Finding the biaxial strain in the (0001) plane at which WC (WC type) has the desired volume per atom

The task is to find the biaxial strain in the (0001) plane that gives WC (WC type) a volume per atom of 10.251 Å³ within 0.030 Å³. Each run is a PBE calculation in CP2K. Runs are restricted to the following settings: -3, -2, -1 and 0 %.

The first run, at 0 %, gives 10.425 Å³. So far the value is too high. The next setting follows from the fact that stretching a crystal usually gives it more volume, which points to -2 %. Its result is 10.084 Å³.

Drawing a straight line through the last two results gives roughly -1.0 %. The next run is at -1 %, the nearest available setting, and gives 10.253 Å³. The value is acceptably close to 10.251 Å³, so no further runs are needed.